## Matching a wanted band gap among crystals of space group P3m1

Using PBE0+D3(BJ) in the unnamed code, we calculate the band gap of 8 crystals of space group P3m1 one by one until one reaches 1.900 eV within 0.080 eV. Relaxation of the structures was done earlier, with PBEsol.

The mean atomic mass of each candidate is already known:

| candidate | mean atomic mass (u) |
|---|---|
| YAlInN3 | 45.45 |
| Cd6TeSeS4 | 84.11 |
| Y3ScAl4In4N12 | 43.62 |
| Zn6TeSeS4 | 60.59 |
| WPN | 76.27 |
| ScAlInN3 | 38.13 |
| YSc3Al4In4N12 | 39.96 |
| Mg6TeSeS4 | 40.05 |

Earlier results for crystals of space group P3m1 show that those with a higher mean atomic mass mostly have a smaller band gap. This guides the choice.

Starting with WPN, we obtain a band gap of 1.644 eV.

This is too low, so next is a crystal with a lower mean atomic mass: Zn6TeSeS4, with 60.59 u. It gives 1.881 eV.

With the target, 1.900 eV, met, this is the crystal sought. The search ends after two runs.